**Which of the crystals that contain gallium has the wanted minimum direct gap**

Using AM05 in VASP 6.6.1, we calculate the minimum direct gap of 13 crystals that contain gallium one by one until we find a minimum direct gap of 1.439 eV within 0.040 eV. Previous calculations have already given the formation energy of all candidates, summarised below.

| candidate | formation energy (eV/atom) |
|---|---|
| Ga3CuP2Se2 (P-4m2) | -0.4291 |
| Al3GaOs2 (C2) | -0.4614 |
| Ga2CdS4 (I-4) | -0.6502 |
| GaAlAs2 (P3m1) | -0.3551 |
| GaCuS2 (I-42d) | -0.5551 |
| Ga3CuP2Te2 (P-4m2) | -0.2909 |
| Al2Ga2InAs5 (Imm2) | -0.3207 |
| Al2Ga2InP5 (Imm2) | -0.4053 |
| Ga3CuP2S2 (P-4m2) | -0.4689 |
| GaAlAs2 (Cm) | -0.3553 |
| Al2GaSb2As (P3m1) | -0.1616 |
| KGaTe2 (I-42d) | -0.6401 |
| GaBP2 (P-4m2) | -0.2006 |

Among crystals that contain gallium, a higher formation energy has so far mostly gone with a smaller minimum direct gap. This guides the choice of the next candidate. The first calculation, for Al3GaOs2, gives 0.951 eV. As the value falls short of the target, the next candidate is chosen with a lower formation energy. This is GaCuS2 (-0.5551 eV/atom), which yields 0.897 eV. The result for GaCuS2 moved away from the target, against the rule of thumb. So the formation energy is not all that counts, and we continue the search. As the value falls short of the target, the next candidate is chosen with a lower formation energy. This is Ga2CdS4 (-0.6502 eV/atom), which yields 2.252 eV. From the last two results, a linear estimate gives a formation energy of about -0.5931 eV/atom. Among the crystals not yet calculated, KGaTe2 is closest with -0.6401 eV/atom. Its result is 1.427 eV. We have found the crystal we were looking for, after four runs.